At which strain along [111] under uniaxial stress does the volume per atom of MnFe2Si (Heusler) reach 10.69 Å³, within 0.02 Å³? MACE-MPA-0 calculations in MACE are used to find out. Runs are available only at -2.4, -1.2, 0, +1.2 and +2.4 %.

Run 1 at 0 %: 10.85 Å³. Because stretching a crystal usually gives it more volume, a value that is too high calls for a move toward -1.2 %. That run gives 10.77 Å³. A straight line through the last two runs reaches the target at about -2.4 %. The nearest available setting, -2.4 %, gives 10.69 Å³. This is within the tolerance, and the search ends.